The task is to pick, from 12 point defects in crystals that contain oxygen, a crystal with a maximum atomic orbital moment of 0.167 μB within 0.005 μB. We calculate the maximum atomic orbital moment with PBEsol+SOC in VASP, one candidate at a time. These calculations start from structures previously relaxed with HSE06. Earlier calculations give the maximum atomic spin moment for every candidate, as listed in the following table.

| candidate | crystal structure | defect | max. spin moment of an atom (μB) |
|---|---|---|---|
| MgO2 | Pa-3 | Bi-doped, cell of 48 atoms | 0.388 |
| Y2Si2O7 | C2/m | B-doped, cell of 33 atoms | 0.529 |
| PdN2O6 | – | N vacancy, sheet, cell of 35 atoms | 0.318 |
| Si3Bi2O9 | P6_3/m | Ti-doped, cell of 28 atoms | 0.793 |
| ZnAl2O4 | spinel | Co-doped, cell of 28 atoms | 2.522 |
| ZrSiO4 | I4_1/amd | V-doped, cell of 48 atoms | 0.993 |
| La2MgHfO6 | P2_1/c | 8.33% N | 0.490 |
| Sr2SnO4 | Cmce | V-doped, cell of 28 atoms | 0.924 |
| HfSiO4 | I4_1/amd | 25% V | 0.999 |
| HfO2 | P4_2/nmc | Cr-doped, cell of 24 atoms | 1.844 |
| SnO2 | P4_2/mnm | As-doped, cell of 24 atoms | 0.346 |
| MgWO4 | P2/c | 25% Cu | 0.611 |

Earlier results help here. Among point defects in crystals that contain oxygen, those whose maximum atomic spin moment is larger mostly have a maximum atomic orbital moment that is larger, and this guides the choice.

The search opens with MgWO4 with 25% Cu, whose maximum atomic orbital moment is 0.119 μB. Since the result is too low, we move to HfSiO4 with 25% V, whose maximum atomic spin moment of 0.999 μB is larger. Its result is 0.036 μB. The result for HfSiO4 with 25% V moved away from the target, against the rule of thumb, so the maximum atomic spin moment is evidently not all that matters. Being below the target, this points to a larger maximum atomic spin moment, so we try Co-doped ZnAl2O4 at 2.522 μB. It yields 0.169 μB. That settles the search: this crystal is the one that was looked for.